**Search over thickness of a film with (100) faces for a specified electron affinity of KCdSb (P4/nmm)**

The question is at which thickness of a film with (100) faces the electron affinity of KCdSb (P4/nmm) reaches 2.66 eV, within 0.04 eV. Calculations with r2SCAN in VASP 6.6.1 are used to answer it. No settings other than 4.8, 9.6, 14.4 and 19.2 Å could be computed in this series.

At 4.8 Å, the result was 2.07 eV. Because the first run was made at the extreme setting and its result was too low, the search can proceed in one direction only. The run at 9.6 Å followed and gave 2.50 eV. The result moved towards the target without reaching it. A run further on, at 14.4 Å, gave 2.67 eV. This result falls within the accepted tolerance around the target of 2.66 eV. No further setting was tested.

A complete record of the runs, arranged in the order in which they were performed, is given below.

\begin{tabular}{lr}
\hline
thickness (Å) & electron affinity (eV) \\
\hline
4.8 & 2.07 \\
9.6 & 2.50 \\
14.4 & 2.67 \\
\hline
\end{tabular}